Calculations with PET-OMAD-S in UPET were performed for one candidate at a time, in order to identify among 13 crystals of three elements one whose Debye temperature is 588 K, within 10 K.

The candidates are listed below together with their volume per atom, as determined in earlier calculations.

| candidate | volume per atom (Å³) |
|---|---|
| SiSn3C4 (P-43m) | 14.3 |
| ZrMoN2 (R-3m) | 10.7 |
| GaIn4As5 (Cm) | 27.1 |
| LiAlTe2 (I-42d) | 29.4 |
| Sn3PbTe4 (Pm-3m) | 31.7 |
| HfTiN2 (Pmmn) | 10.4 |
| AlIn6Sb7 (R3m) | 33.8 |
| SrCaSi4 (P2/c) | 21.0 |
| LiBiSe2 (R-3m) | 23.3 |
| CsKBr2 (P4/mmm) | 41.8 |
| GaAlSb2 (R-3m) | 23.2 |
| Al3CuPt (P3m1) | 15.3 |
| Ga3InSb4 (Pmm2) | 30.0 |

The selection was guided by earlier results for crystals of three elements, in which a larger volume per atom is mostly accompanied by a lower Debye temperature.

1. The search was begun with Sn3PbTe4, for which 182 K was obtained.
2. This result is too low, so a candidate with a smaller volume per atom was taken next: HfTiN2, with a volume per atom of 10.4 Å³. It gave 586 K.

This crystal was therefore identified as the one sought, after two runs.